Selecting a crystal from the crystals that contain magnesium by its elastic constant C11

To find a crystal among 12 crystals that contain magnesium with an elastic constant C11 of 98.70 GPa (within 7.00 GPa), candidates were calculated one after another at the PET-OMAD-S level using UPET.

The mean nearest-neighbour distance of each candidate is known from earlier calculations and is listed in the following table.

```
candidate            mean nearest-neighbour distance (Å)
Mg2AlAgSe4 (I-42m)                                  2.47
BaMg2 (P6_3/mmc)                                    3.38
CaMg2AsN (P4/mmm)                                   2.34
Li6MgZn (P4/mmm)                                    2.81
Mg3Bi (Cu3Au type)                                  3.23
Mg4CdS5 (I-4m2)                                     2.45
MgCdC2O6 (R-3)                                      1.47
MgZn2 (cubic Laves)                                 2.71
MgCd3TeSe3 (P3m1)                                   2.64
MgCdO2 (I-42d)                                      2.03
MgAl4CdS8 (F-43m)                                   2.42
Mg6WSO12 (R-3)                                      1.86
```

For crystals that contain magnesium, earlier results indicate that the elastic constant C11 is mostly lower where the mean nearest-neighbour distance is larger. We use this to guide the choice.

We began with Li6MgZn, whose elastic constant C11 comes out as 40.96 GPa. The value lies below the target, and the next candidate, CaMg2AsN, has a smaller mean nearest-neighbour distance of 2.34 Å. It yields 160.96 GPa. On a linear estimate, the target should be met at a mean nearest-neighbour distance near 2.58 Å. MgCd3TeSe3, with a mean nearest-neighbour distance of 2.64 Å, is the nearest of the remaining crystals and gives 65.53 GPa. On a linear estimate from the two most recent results, the target corresponds to a mean nearest-neighbour distance near 2.54 Å. The closest remaining candidate is Mg2AlAgSe4, at 2.47 Å. Its result is 66.35 GPa. With the result below the target, we turned to MgAl4CdS8, whose mean nearest-neighbour distance of 2.42 Å is smaller, and found 100.59 GPa. As this value agrees with 98.70 GPa within the tolerance, this is the crystal sought, and the search ends here.